Which of 9 crystals of space group P6_3mc has a net spin moment per atom outside the frozen 4f shells of 0.481 μB, within a tolerance of 0.020 μB? To answer this, the net spin moment per atom outside the frozen 4f shells is computed for each candidate in turn with PBE in VASP.

For each candidate the volume per atom is known from prior calculations, as set out below.

```
candidate    volume per atom (Å³)
Dy8MnGa3                     25.2
Ho8Ga3Co                     24.7
Er3Co8Sn4                    16.8
Tb3Co8Sn4                    17.1
DyEr7Tl3Fe                   26.8
PrY7MnIn3                    28.2
Pr8MnFe3                     27.1
Tb5Dy3Al3Fe                  25.8
Nd3Mn8Ge4                    16.9
```

Among crystals of space group P6_3mc, previous calculations indicate that a larger volume per atom generally accompanies a smaller net spin moment per atom outside the frozen 4f shells. The search is directed accordingly.

1. The first calculation concerns Ho8Ga3Co and yields a net spin moment per atom outside the frozen 4f shells of 0.000 μB.
2. Since the value falls short of the target, the search turns to a crystal with a smaller volume per atom, namely Er3Co8Sn4 (16.8 Å³). The result is 0.477 μB.

This crystal is therefore the one sought, and the search concludes.